# Finding the pressure that gives Pt2Ge (P6_3/mmc) a target volume per atom

The target here is a volume per atom of 15.70 Å³ for Pt2Ge (P6_3/mmc), accepted within 0.03 Å³. Runs at different values of the pressure are calculated with PET-OMat-S in UPET until one meets it. Only the settings 0, 1.5, 3, 4.5 and 6 GPa can be computed.

A first run is made at 0 GPa. It gives 16.01 Å³. So far the value is too high. It is known that pressure lowers the volume per atom, and this points to 3 GPa as the next setting. The run there returns 15.71 Å³. With 15.71 Å³ at 3 GPa, the target is met, and the search ends after two runs.